# Matching the volume per atom to a target across crystals of two elements

Task: among 14 crystals of two elements, find one with a volume per atom of 17.4 Å³ ± 1.0 Å³. Each candidate is calculated separately with PBE in the unnamed plane-wave code.

The mean atomic mass of each candidate, known beforehand, is listed below.

\begin{tabular}{lr}
\hline
candidate & mean atomic mass (u) \\
\hline
InSb3 (Fm-3m) & 120.03 \\
HgBr3 (P6\_3/mmc) & 110.08 \\
LaN (P4/nmm) & 76.46 \\
YSe3 (I4/mmm) & 81.45 \\
Ca2B (R-3m) & 30.32 \\
Tl2Br (P6/mmm) & 162.89 \\
NaTi (R-3m) & 35.43 \\
CuGe2 (I4/mmm) & 69.60 \\
Sn3Br (P4/mmm) & 109.01 \\
Ba3Be (Cu3Au type) & 105.25 \\
OsH3 (P6\_3/mmc) & 48.31 \\
LiBe4 (R-3m) & 8.60 \\
P2C (P4\_2/mmc) & 24.65 \\
ZrB2 (Cmmm) & 37.61 \\
\hline
\end{tabular}

In earlier results for crystals of two elements, mean atomic masses and volumes per atom mostly rise together: a higher mean atomic mass, a larger volume per atom. The selection follows this trend.

The first candidate is NaTi, with a volume per atom of 21.4 Å³.

Too high, so next comes a crystal with a lower mean atomic mass: P2C, at 24.65 u. It gives 17.9 Å³.

This crystal matches the target value 17.4 Å³, so the search stops after two runs.